Finding a crystal with a chosen Fermi velocity among crystals that contain platinum

Among 9 crystals that contain platinum, we are looking for one whose Fermi velocity is 2.3 ×10⁵ m/s, to within 0.1 ×10⁵ m/s. Each candidate is calculated in turn with LDA in VASP 6.6.1. Before these calculations, all structures were relaxed with PBEsol.

The following table gives the known mean atomic mass for every candidate.

```
candidate           mean atomic mass (u)
AlCoNiPt (Pmmm)                    84.92
CrPtTe2 (P-3m1)                   125.57
Fe3Pt (Cu3Au type)                 90.65
Fe2PdPt (Pmmm)                    103.30
NiPtRu2 (Cm)                      113.98
CoPtSiGe (P4mm)                    88.68
CoPt2Rh (C2/m)                    138.00
FeCoNiPt (P2/m)                    92.14
NiPtW (Imm2)                      145.87
```

Earlier results for crystals that contain platinum show that those with a higher mean atomic mass mostly have a higher Fermi velocity as well. We use this to guide the choice among the candidates. Starting with CrPtTe2, we find a Fermi velocity of 4.7 ×10⁵ m/s. We are too high, which points to a crystal with a lower mean atomic mass. With 84.92 u, AlCoNiPt fits, and it gives 2.3 ×10⁵ m/s. This crystal matches the target of 2.3 ×10⁵ m/s, so the search ends after two runs.